# Finding the biaxial strain in the (001) plane at which HfH2 (I4/mmm) reaches a target Fermi velocity

To find the biaxial strain in the (001) plane that brings the Fermi velocity of HfH2 (I4/mmm) to 4.8 ×10⁵ m/s (tolerance 0.1 ×10⁵ m/s), we ran a series of RPBE calculations in SIESTA. Only the settings -1.6, -0.8, 0, +0.8 and +1.6 % are accessible in the present set of runs.

Starting from 0 %, we obtain 4.6 ×10⁵ m/s. To establish a direction after this too-low value, we calculated at -0.8 %, obtaining 4.2 ×10⁵ m/s. Going in the opposite direction, to +0.8 %, gives 4.8 ×10⁵ m/s. Since this result is within the tolerance, no further runs were needed. In total, the search took three runs.